# Share of S replaced by Se needed for a chosen mean nearest-neighbour distance in VWS4 (single layer)

Goal: find the share of S replaced by Se that gives VWS4 (single layer) a mean nearest-neighbour distance of 2.504 Å, to within 0.007 Å. Each run is an r2SCAN calculation in the unnamed code. We can only run the calculations at 0, 25, 50, 75 and 100 %.

First run: 50 %, giving 2.405 Å. This is too low. One run does not show which way to go, so we try 0 %. It gives 2.366 Å. Going this way does not help. At 100 %, on the other side, the result is 2.506 Å. This lies within the tolerance of the target. The search took three runs. Exactly 2.504 Å would need about 99.0 %, by interpolation between runs.

All runs described above are listed here in order.

```
share replaced (%)  mean nearest-neighbour distance (Å)
50                                                2.405
0                                                 2.366
100                                               2.506
```